# A target effective electron mass among crystals of three elements

Among 12 crystals of three elements, we seek one with an effective electron mass of 0.375 mₑ, allowing a deviation of 0.020 mₑ. Each candidate is calculated separately with PBEsol, using GPAW. Structural relaxation was done in a separate, earlier step with PBE, and the values here were computed on the resulting structures. The following table lists the candidates together with their minimum direct gap, which earlier calculations had already provided.

\begin{tabular}{lrr}
\hline
candidate & structure & minimum direct gap (eV) \\
\hline
Al5GaAs6 & P3m1 & 1.1 \\
SiGe3S8 & C2 & 1.9 \\
ZnGa2O4 & spinel & 2.4 \\
Zr3HfO8 & P2 & 4.2 \\
GaBP2 & R3m & 1.1 \\
Ga2AsP & R3m & 0.7 \\
ScInN2 & P4/nmm & 0.6 \\
SnPbO3 & C2/m & 1.4 \\
RbLuO2 & R-3m & 3.2 \\
Li5HfP3 & C2/c & 1.1 \\
SnSiO4 & R-3m & 2.4 \\
In2CdO4 & spinel & 0.9 \\
\hline
\end{tabular}

In earlier results for crystals of three elements, a larger effective electron mass mostly appears together with a larger minimum direct gap, and the search used this relation to decide which candidates to calculate.

1. The first candidate is GaBP2, which gives 0.318 mₑ.
2. That result is too low, so the next candidate is a crystal with a larger minimum direct gap: SnPbO3, whose minimum direct gap is 1.4 eV. It gives 0.350 mₑ.
3. Drawing a straight line through the two most recent results places the target near a minimum direct gap of 1.6 eV. The nearest remaining candidate is SiGe3S8 (1.9 eV), which yields 0.628 mₑ.

For this search, the expected minimum direct gap lay between 1.4 eV and 1.9 eV, as indicated by the results so far and by the rule used to choose candidates. Since no untried candidate has a minimum direct gap in that window, the search was ended there. The closest value came from SnPbO3, at 0.350 mₑ.